Task: find the strain along [110] under uniaxial stress at which the density of ZnGa4CdO8 (F-43m) reaches 6.369 g/cm³, within 0.005 g/cm³. Each run calculates the density with PBEsol in VASP 6.6.1. Only the settings -2.4, -1.2, 0, +1.2 and +2.4 % are available for runs.

At 0 %, the first calculation gives 6.317 g/cm³.

It is known that stretching a crystal usually lowers its density. As the value so far is too low, -1.2 % is chosen next and yields 6.343 g/cm³.

The linear estimate from the last two runs is about -2.4 %. The next run uses the nearest available setting, -2.4 %, and gives 6.371 g/cm³.

With this result inside the tolerance, the search for 6.369 g/cm³ is complete.